Task: find the strain along [0001] under uniaxial stress at which the volume per atom of GeSeS (P3m1) reaches 19.90 Å³ within 0.01 Å³, using LDA calculations in CP2K. The calculations can be run at -1.5, -1, -0.5 and 0 % and at no other setting.

Start at 0 %, which gives 20.05 Å³. The current value is too high. As stretching a crystal usually gives it more volume, -0.5 % is the setting to try next. It gives 19.97 Å³. Drawing a straight line through the last two results gives roughly -0.94 %. The closest setting, -1 %, yields 19.90 Å³. The target of 19.90 Å³ is met within the tolerance, and the search stops here.